Calculations with revTPSS in VASP are used to find the pressure at which the minimum direct gap of MgS (rock salt) comes to 4.44 eV, allowing a deviation of 0.06 eV. Only the settings 0, 5, 10 and 15 GPa are accessible to calculation.

The first run, at 0 GPa, gives 4.00 eV. The first run used a setting at one end of the available range, and its result was too low. Only settings on one side therefore remain, and the next run uses 5 GPa, which gives 4.47 eV. The result is thus close enough to the target, and the search is complete after two runs.